# Candidates among crystals of space group Imm2 for a required Debye temperature

Which of 12 crystals of space group Imm2 has a Debye temperature of 477.9 K, within 10.0 K? The Debye temperature is calculated with SevenNet-0 in SevenNet, one candidate at a time. In the following table, the volume per atom known from earlier calculations is shown for each candidate.

```json
[
  {"candidate": "TaNb5N6", "volume per atom (Å³)": 11.1},
  {"candidate": "GaInCu2O4", "volume per atom (Å³)": 12.8},
  {"candidate": "ScAu7Pt", "volume per atom (Å³)": 17.9},
  {"candidate": "MgCo2O3", "volume per atom (Å³)": 12.3},
  {"candidate": "TiTaMo2", "volume per atom (Å³)": 16.5},
  {"candidate": "Cd3Cu4O7", "volume per atom (Å³)": 12.3},
  {"candidate": "VMo3Si4Ge4", "volume per atom (Å³)": 14.3},
  {"candidate": "Si4Ge3Sn3", "volume per atom (Å³)": 25.3},
  {"candidate": "Ga5As4P", "volume per atom (Å³)": 23.1},
  {"candidate": "NbAlO4", "volume per atom (Å³)": 17.2},
  {"candidate": "In3AsPN", "volume per atom (Å³)": 23.5},
  {"candidate": "Nb2VSnO8", "volume per atom (Å³)": 12.2}
]
```

Among crystals of space group Imm2, those with a larger volume per atom have mostly been found to have a lower Debye temperature. The choice is guided accordingly.

Starting with GaInCu2O4, the result is 348.1 K.

As the value lies below the target, Nb2VSnO8 is selected, having a smaller volume per atom of 12.2 Å³. It gives 475.9 K.

The crystal looked for is thus identified, its result matching the target of 477.9 K.